Al2Ga2AsP3 (Amm2): tuning the band gap through the shear strain between [001] and [010]

The question is this. At which shear strain between [001] and [010] does the band gap of Al2Ga2AsP3 (Amm2) reach 1.252 eV, within 0.004 eV? Calculations with PBEsol in GPAW 26.7.0 will answer it. The choice of setting is limited. A run can be made at 0, +1.8, +3.6 and +5.4 % only.

At 0 %, the starting point, the value is 1.262 eV.

The value from the first run is too high. That run used the outermost setting, so nothing lies further in that direction. We therefore turn to +3.6 %, and obtain 1.164 eV.

Since the target falls between the values at 0 % and +3.6 %, the next setting is +1.8 %. It yields 1.253 eV.

The target of 1.252 eV is thus met. The search required three runs.